For Cu3Ag (C2/m), we want to find the biaxial strain in the (001) plane at which the density comes to 9.42 g/cm³, within 0.01 g/cm³. We answer this with calculations using r2SCAN in VASP 6.6.1. Before we look for an answer, keep in mind that calculations can only be run at a fixed set of settings, namely -1.2, 0, +1.2 and +2.4 %.

The first run, at 0 %, gives 9.51 g/cm³. The value so far is too high. We know that stretching a crystal usually lowers its density, so the next setting should lie on the side this points to. We try +1.2 %, which gives 9.46 g/cm³. The last two runs define a straight line, and that line reaches the target near +2.2 %. The closest setting on offer is +2.4 %. It gives 9.42 g/cm³. That result lies within the tolerance, and we can stop here. The search took three runs.